Search over biaxial strain in the (110) plane for the strain normal to the plane of InSb (zinc blende)

For InSb (zinc blende), the biaxial strain in the (110) plane giving a strain normal to the plane of 1.25 %, within 0.10 %, was sought. The runs used PBEsol in GPAW 26.7.0. Runs were available for -1.6, -0.8, +0.8 and +1.6 %, and only for these.

At +0.8 %, the starting point, the result was -0.60 %.

The result up to this point was too low, and a crystal that is stretched in a plane usually gets thinner across it. The search accordingly moved to -1.6 %, where the value was 1.24 %.

This lay close enough to 1.25 %, and the search was ended after two runs.